## Screening crystals of space group R3 that contain phosphorus for a given formation energy

Among 13 crystals of space group R3 that contain phosphorus, one is sought whose formation energy equals −0.9108 eV/atom within 0.0500 eV/atom. Each candidate is calculated in turn with PBE in GPAW 26.7.0.

From earlier calculations, the volume per atom is known for every candidate. The values are shown below.

| candidate | volume per atom (Å³) |
|---|---|
| Li2NbPS6 | 22.5 |
| NaLiNbPS6 | 24.4 |
| In6SbAs4P | 29.9 |
| In8As7P | 26.4 |
| Pt3PO4F3 | 16.3 |
| Cu3PO4F3 | 15.1 |
| In8AsP7 | 24.4 |
| Na2NbPS6 | 26.0 |
| TaMnMoP3 | 14.4 |
| Al8AsP7 | 19.4 |
| TaNbMoP3 | 15.5 |
| TaWMoP3 | 15.0 |
| Sn3PO4F3 | 18.4 |

In earlier results for crystals of space group R3 that contain phosphorus, those with a larger volume per atom mostly had a higher formation energy. The search relies on this trend when choosing candidates.

The first calculation is made for In8AsP7 and yields −0.1245 eV/atom. The value exceeds the target. The next choice is Pt3PO4F3, which has a smaller volume per atom of 16.3 Å³, and the calculation gives −0.8371 eV/atom. A straight line fitted to the previous two results reaches the target at a volume per atom of about 15.5 Å³. Of those not yet calculated, TaNbMoP3 (15.5 Å³) comes nearest and yields −0.8844 eV/atom. That result is within the tolerance, so this is the crystal that was sought.